This section looks for an effective electron mass of 0.30 mₑ, to within 0.03 mₑ, among 13 crystals of four elements. The effective electron mass of each candidate is computed separately with PBE in SIESTA. Values of the band gap for all candidates were available from earlier calculations and are collected below.

| candidate | band gap (eV) |
|---|---|
| ScAlIn4N6 (Cm) | 0.824 |
| Na2CuBr2Cl (P3m1) | 1.512 |
| Ba2ZrPbO6 (Fm-3m) | 1.636 |
| Ca3ZrSn2O9 (Cmmm) | 2.018 |
| HfZn4SnO8 (F-43m) | 0.950 |
| ScGaCu2O4 (P-3m1) | 0.859 |
| InTl2AgCl6 (P-3m1) | 2.756 |
| BaCaZr2O6 (Amm2) | 3.293 |
| Cd2SiGeO6 (R-3) | 1.275 |
| Sr2ZrPbO6 (P4mm) | 0.554 |
| CaLa4HgSe8 (I-4) | 0.714 |
| LiAgCO3 (Pm) | 1.449 |
| Mg2Cd2HgTe5 (P3m1) | 0.636 |

Earlier results for crystals of four elements show that those with a larger band gap mostly have a larger effective electron mass. This trend guides the choice of candidates. Starting with InTl2AgCl6, the result is 1.04 mₑ. This lies above the target. With its smaller band gap of 0.636 eV, Mg2Cd2HgTe5 is calculated next and gives 0.09 mₑ. A straight line through the last two results puts the target at a band gap of about 1.105 eV. Of the remaining candidates, HfZn4SnO8 comes nearest (0.950 eV) and gives 0.20 mₑ. Joining the last two results by a straight line gives about 1.235 eV as the band gap for the target. Cd2SiGeO6, with 1.275 eV, is nearest among those left and gives 0.20 mₑ. Being below the target, this calls for a larger band gap. Ba2ZrPbO6, at 1.636 eV, gives 0.35 mₑ. A linear estimate from the last two results places the target near a band gap of 1.516 eV. The closest remaining candidate is Na2CuBr2Cl, at 1.512 eV, with 0.31 mₑ. The crystal matches the target value 0.30 mₑ within the tolerance, which ends the search.